At what share of S replaced by Se does BaS (rock salt) get a volume per atom of 32.75 Å³, within 0.20 Å³? Calculations with PET-OMAD-S in UPET answer that. As for the grid, it covers 0, 25, 50, 75 and 100 % and nothing in between, since no other settings could be run.

At 0 %, the first calculation comes out at 31.94 Å³. With the first run at the end of the range already too low, the search could only move one way. Running 25 % gave 32.79 Å³.

That matches 32.75 Å³ within tolerance, so the search is done. To hit 32.75 Å³ exactly, interpolation between runs suggests about 23.8 %.